The aim is the strain along [100] under uniaxial stress giving Ti4V3N7 (C2/m) a volume per atom of 8.90 Å³, within 0.01 Å³, found by PBEsol calculations in Quantum ESPRESSO 7.5. Values exist only at -1, 0, +1 and +2 %, with no intermediate settings.

The search starts at +2 %, with 9.02 Å³. It is known that stretching a crystal usually gives it more volume. As the value obtained so far is too high, +1 % is chosen next and yields 8.98 Å³. By a straight line through the two latest runs, the target lies at about -1.0 %, so -1 % is next, giving 8.90 Å³. As this lies within the tolerance, no further runs are needed. The search took three runs.